The question is at which share of Ti replaced by Cr the volume per atom of Ti8CN3 (C222) comes to 10.164 Å³, within 0.200 Å³. It was answered by calculations with MACE-MPA-0 using MACE 0.3.16. No settings other than 0, 12.5, 75 and 100 % can be used in the calculations.

The search was begun at 12.5 %, where 12.574 Å³ was obtained. As the value was too high and the direction of change was not yet known, a second run was made at 75 %. It gave 10.220 Å³. With this, the target was reached to within the tolerance after two runs in total.